**Finding the right strain along [0001] under uniaxial stress for a chosen mean nearest-neighbour distance in Al2B3N5 (R3m)**

We want the strain along [0001] under uniaxial stress at which Al2B3N5 (R3m) has a mean nearest-neighbour distance of 1.611 Å, to within 0.002 Å, and we find it with PBEsol calculations in VASP 6.6.1. The possible settings are -1.5, 0, +1.5 and +3 %. Runs at other values are not an option.

A first calculation at +1.5 % yields 1.633 Å. With the current value too high, we can use a simple physical fact. Stretching a crystal usually moves its atoms apart. Following this, the search moves to 0 % and obtains 1.622 Å. On a straight line through the last two points, the target sits at about -1.5 %. The closest setting available is -1.5 %, with a result of 1.611 Å. That is close enough, and the search ends.